## Selecting from crystals of space group C2/m that contain cadmium by density

Problem: which of the 11 crystals of space group C2/m that contain cadmium has a density of 5.643 g/cm³, to within 0.100 g/cm³? The density is calculated with PBE in the unnamed plane-wave code, one candidate at a time. The mean atomic mass, already known for each candidate, is listed below.

\begin{tabular}{lr}
\hline
candidate & mean atomic mass (u) \\
\hline
Cd4Ni3 & 89.4 \\
Cd2Ni3Sn2 & 91.2 \\
Mg4Zn2CdO7 & 32.3 \\
CsYCd8 & 112.1 \\
Cd2As2O7 & 44.2 \\
Cd4Pd3 & 109.8 \\
CdSn2O3 & 66.3 \\
Zn2Cd2SiGeS8 & 50.9 \\
Zn6CdO7 & 44.0 \\
Mg4Cd3O7 & 39.0 \\
Cd2P2O7 & 36.3 \\
\hline
\end{tabular}

For crystals of space group C2/m that contain cadmium, earlier results show the density is mostly higher where the mean atomic mass is higher. That points the way. The first candidate is Cd2Ni3Sn2. Its density comes out at 8.342 g/cm³. Too high. We therefore take Mg4Cd3O7, whose mean atomic mass is lower (39.0 u), and obtain 5.650 g/cm³. That matches the target within the tolerance, and the search is complete after two runs.